Which of 11 crystals that contain aluminium has a mean nearest-neighbour distance of 2.654 Å, within 0.030 Å? We calculate the mean nearest-neighbour distance for one candidate at a time with PBE in VASP.

Each candidate comes with a known mean atomic mass, as listed below.

```
candidate     structure  mean atomic mass (u)
Al2FeCo          Pmc2_1                  42.2
HfAlN              P31m                  73.2
AlNiBi2O6        P4/mmm                  60.0
AlGaIn2Sb4         Pmm2                 101.7
AlCdCoRu           P4mm                  74.8
AlGaInBN4            Pm                  34.8
AlGaIn2As2N2       Pmm2                  63.0
Al2In4Sb3P3          Cm                  81.0
AlCoAgIr          F-43m                  96.5
AlGa2In3Sb6        P3m1                 103.5
CeAl2Ga2         I4/mmm                  66.7
```

For crystals that contain aluminium, earlier results suggest that the mean nearest-neighbour distance is mostly larger where the mean atomic mass is higher. We let this guide the search. We start with AlGaInBN4, which gives 1.786 Å. To bring the result up, we choose AlGaIn2Sb4, whose mean atomic mass is higher at 101.7 u. The calculation gives 2.753 Å. A linear estimate from the last two results places the target near a mean atomic mass of 94.9 u. The closest remaining candidate is AlCoAgIr, at 96.5 u, which gives 2.645 Å. With this result inside the tolerance, the search has found its crystal after three runs.